In this part I wanted to find out at which biaxial strain in the (11-20) plane the density of NaNO3 (R-3c) reaches 2.130 g/cm³, within 0.004 g/cm³. To answer this I ran calculations with PBE in VASP. I could only run the calculations at -1.5, -0.75, 0, +0.75 and +1.5 %.

For a starting point I chose 0 %. This gave 2.153 g/cm³. Because stretching a crystal usually lowers its density, and my value was too high, I tried +1.5 % next and obtained 2.109 g/cm³.

A linear estimate from the last two runs put the target at about +0.78 %. I could not use that value exactly, so I ran +0.75 % instead and obtained 2.131 g/cm³. Since this lies within the tolerance, I took it as the final result and stopped.